**Search among crystals that contain barium for a given minimum direct gap**

Which of 10 crystals that contain barium has a minimum direct gap of 2.34 eV, within 0.20 eV? Candidates are calculated one at a time with HSE06@PBE in GPAW. Before these calculations, each structure was relaxed with PBEsol.

Each candidate is listed with its known mean atomic mass:

| candidate | mean atomic mass (u) |
|---|---|
| Ba2CdHgS4 (Pmn2_1) | 89 |
| BaMg2As2 (P-3m1) | 67 |
| BaZrP2O8 (P-3m1) | 35 |
| Ba4As2O (I4/mmm) | 102 |
| Ba2LaAg5S6 (C2/m) | 82 |
| Ba2Hf7O16 (R-3) | 71 |
| BaCaZr2O6 (Cmmm) | 46 |
| BaBr2 (P-62m) | 99 |
| BaSeS3 (P2_1/m) | 62 |
| BaSrMgTeO6 (F-43m) | 47 |

Within crystals that contain barium, candidates with a higher mean atomic mass have mostly shown a smaller minimum direct gap in earlier results, which directs the selection.

The first candidate is Ba4As2O, with a minimum direct gap of 1.27 eV. Too low. A candidate with a lower mean atomic mass is next, Ba2CdHgS4 (89 u), which gives 2.40 eV. The search stops here, since this crystal matches 2.34 eV.